We determine the biaxial strain in the (0001) plane at which the band gap of Ga2SeS (P-6m2) reaches 1.24 eV to within 0.02 eV, using LDA calculations in GPAW. The settings considered here are limited to -3.6, -2.4, -1.2 and 0 %.

An initial run at −2.4 % yields 1.36 eV. This exceeds the target, and a single run does not indicate the direction of change, so a second run is performed at −1.2 %, giving 1.24 eV. Agreement with 1.24 eV is thus achieved within the tolerance, concluding the search after two runs.